For Se (P3_121), we look for the strain along [11-20] under uniaxial stress that brings the volume per atom to 26.99 Å³, within 0.03 Å³. Each setting is calculated with r2SCAN+D3(BJ), using GPAW 26.7.0. The calculations are limited to 0, +1.5, +3 and +4.5 %, and no other settings are possible.

The first run, at +4.5 %, gives 27.08 Å³. So far the result is too high. From physics we know that stretching a crystal usually gives it more volume. Following that, the next run is at +1.5 %, which gives 26.78 Å³. A linear estimate through the two latest runs points to about +3.6 %. Taking the nearest setting, +3 %, we obtain 26.93 Å³. The search ends without a match. The target 26.99 Å³ lies between the results for +3 % and +4.5 %, which are neighbouring settings, but neither result is within the tolerance. The closer one is +3 %, with 26.93 Å³. A straight line between the two results reaches the target at about +3.6 %.

For reference, here are the runs described above, listed in the order they were done.

```
strain (%)  volume per atom (Å³)
4.5                        27.08
1.5                        26.78
3                          26.93
```